Target: a width of the top valence band of 1.16 eV for KF (rock salt), within 0.04 eV. Variable: pressure. Method: r2SCAN in the unnamed code. The settings at which a run can be performed are -2, -1, 0, 0.9, 2.1, 4.5, 9, 15, 22.5 and 30 GPa, and no intermediate values are available.

A first calculation at 22.5 GPa gives 0.92 eV. Below target. To find the direction, the next run is made at 9 GPa, which gives 0.54 eV. A straight line through the two latest results gives about 31.03 GPa. The nearest setting that can be used is 30 GPa. It gives 1.13 eV. The value is within the tolerance. The search ends.